This section searches 11 crystals that contain silicon for one whose density equals 3.4 g/cm³, allowing a deviation of 0.3 g/cm³. Each candidate is calculated separately in VASP with PBE.

Each candidate is listed below together with its mean atomic mass, which is already known.

| candidate | mean atomic mass (u) |
|---|---|
| SiSn2Pb5 (P3m1) | 163 |
| Ni2Pd2Si3Sn (Pm) | 67 |
| PdIr4Si (P-6m2) | 151 |
| ZrSi2GeO8 (P3m1) | 29 |
| CoNiPt2Si4 (Pm) | 78 |
| TiNbSi4 (Amm2) | 42 |
| TaVMoSi6 (P2) | 55 |
| Cu12SiGeSn2 (Fmm2) | 69 |
| LaAlSi (I4_1md) | 65 |
| Co2Si (Pnma) | 49 |
| Ni3Si2Ge (Pmm2) | 51 |

Earlier results for crystals that contain silicon show that those with a higher mean atomic mass mostly also have a higher density. This tendency guides the choice of candidates here. Starting with Ni3Si2Ge, the calculated density is 6.9 g/cm³. Since the result exceeds the target, the next candidate is chosen with a lower mean atomic mass. This is ZrSi2GeO8, with a mean atomic mass of 29 u, and its calculation yields 2.3 g/cm³. A straight line through the last two results places the target at a mean atomic mass of about 34 u. Of the remaining candidates, TiNbSi4 comes nearest, with 42 u, and it gives 4.8 g/cm³. The guiding rule, applied to the results gathered so far, confines the mean atomic mass of the wanted crystal to the range from 29 u to 42 u. No candidate that remains untried lies in that range, and the search accordingly concludes after three runs. Of the crystals examined, ZrSi2GeO8 came closest, with 2.3 g/cm³.